### Share of In replaced by Ga required for a chosen longitudinal speed of sound in In2AsP (P-4m2)

Target: a longitudinal speed of sound of 4.234 km/s for In2AsP (P-4m2), to within 0.050 km/s, by varying the share of In replaced by Ga. Calculations were done with PBE in the unnamed code. Only 0, 25, 50, 75 and 100 % can be used as settings for the runs.

The run at 50 % comes out at 4.723 km/s. That is too high, and one run does not show which way to go, so we tried 0 % next, which gives 4.255 km/s. That meets the tolerance, and the search finishes after two runs.